### Matching a required volume per atom within crystals of space group Pm

We search 9 crystals of space group Pm for a volume per atom of 25.18 Å³ within 0.30 Å³, running rev-vdW-DF2 in VASP 6.6.1 on one candidate after another.

We have the mean atomic mass for all candidates in advance, as listed here.

| candidate | mean atomic mass (u) |
|---|---|
| TaSnSeS3 | 79.1 |
| WTeS | 114.5 |
| W2TeSe2S | 114.2 |
| Cd2Ge2Te2SeS | 92.0 |
| W4TeSe3S4 | 102.3 |
| ScGeSbTe3Se | 100.2 |
| MoSeS | 69.0 |
| WSiP2O8 | 33.5 |
| WMoSeS3 | 75.8 |

The choice draws on earlier results for crystals of space group Pm: where the mean atomic mass is higher, the volume per atom is mostly larger as well.

The search begins with ScGeSbTe3Se. Its volume per atom comes out at 28.46 Å³.

Above target. Next comes TaSnSeS3, with a lower mean atomic mass (79.1 u), and the result is 23.05 Å³.

A linear estimate places the target at about 87.4 u in mean atomic mass, so we run Cd2Ge2Te2SeS, whose mean atomic mass of 92.0 u is nearest. The result is 25.20 Å³.

The result lies within the tolerance, so this is the crystal we look for, found after three runs.